### Looking through crystals that contain cobalt for a given density

I looked for a crystal among 13 crystals that contain cobalt whose density is 5.8 g/cm³, allowing 0.3 g/cm³ either way, using PET-OMat-S in UPET 0.3.1 on one candidate at a time. The mean atomic mass is already known for every candidate and is listed below.

| candidate | structure | mean atomic mass (u) |
|---|---|---|
| Co2NiCu2 | P3m1 | 60.73 |
| CoWGe | P-62m | 105.13 |
| CoCuS2 | R-3m | 46.65 |
| Ta3Co2NiSi3 | P3m1 | 89.30 |
| FeCo2Pd4 | R-3m | 85.63 |
| CoAgIr | Imm2 | 119.67 |
| Al4Co3Ni | R3 | 42.93 |
| Co3NiCu | Imm2 | 59.81 |
| Co5AuSn2 | Amm2 | 91.13 |
| Gd2TiCoO6 | Fm-3m | 51.73 |
| MnCoRu2 | P3m1 | 79.00 |
| Al6CoPtRh4 | P4/mmm | 68.96 |
| Mg2CoNi4RhC2 | I4/mmm | 46.92 |

The choice is guided by earlier results for crystals that contain cobalt, where a higher mean atomic mass has mostly come with a higher density.

I start with FeCo2Pd4, which gives 10.3 g/cm³. That is too high, so I take a crystal with a lower mean atomic mass: Al4Co3Ni, with 42.93 u. It gives 5.9 g/cm³. So this is the one, found after two runs.